Biaxial strain in the (001) plane and the volume per atom of InCuAgSn (Pm)

This section asks one question. What biaxial strain in the (001) plane gives InCuAgSn (Pm) a volume per atom of 19.380 Å³, within 0.020 Å³? Runs with PBEsol in Quantum ESPRESSO settle it. Only the settings -2.4, -1.2, 0, +1.2 and +2.4 % are available for runs.

At -2.4 %, the first run yields 18.948 Å³.

The current result is too low. Because stretching a crystal usually gives it more volume, the search turned to -1.2 %, which gave 19.006 Å³.

The value moved the right way but has not reached the target. We continue to 0 %. It yields 19.104 Å³.

A straight line through the last two runs reaches the target at about +3.4 %. The nearest available setting is +2.4 %. It gives 19.378 Å³.

This matches the target within the tolerance, so the search ends after four runs.